## Setting the mean nearest-neighbour distance of CaO (rock salt) by strain along [111] under uniaxial stress

At what strain along [111] under uniaxial stress does the mean nearest-neighbour distance of CaO (rock salt) reach 2.381 Å, within 0.001 Å? Calculations with PBEsol in VASP answer this. The available settings are -1.6, -0.8, 0, +0.8 and +1.6 %. No others can be computed.

The first setting tried is 0 %. It yields 2.388 Å. Current value: too high. Because stretching a crystal usually moves its atoms apart, we move to -1.6 %. Result: 2.381 Å. This meets the target, 2.381 Å, within the tolerance. The search took two runs.